Dependence of the maximum zone-centre phonon frequency without LO shift of CdHgS2 (P3m1) on the biaxial strain in the (10-10) plane

For CdHgS2 (P3m1), the biaxial strain in the (10-10) plane is varied until the calculated maximum zone-centre phonon frequency without LO shift equals 299.63 cm⁻¹ within 0.70 cm⁻¹. All runs use PET-OMAD-S in UPET. Calculations are available only at the settings -3.6, -2.4, -1.2 and 0 %.

The initial run is made at 0 % and gives 290.18 cm⁻¹. The result of the first run, made at an end of the range, is too low. Only settings on one side are left, and -1.2 % comes next, giving 294.56 cm⁻¹. A straight line fitted to the previous two runs crosses the target at about -2.6 %. The next calculation uses the closest available setting, -2.4 %, and yields 299.19 cm⁻¹. This is close enough to the target of 299.63 cm⁻¹, and the search stops.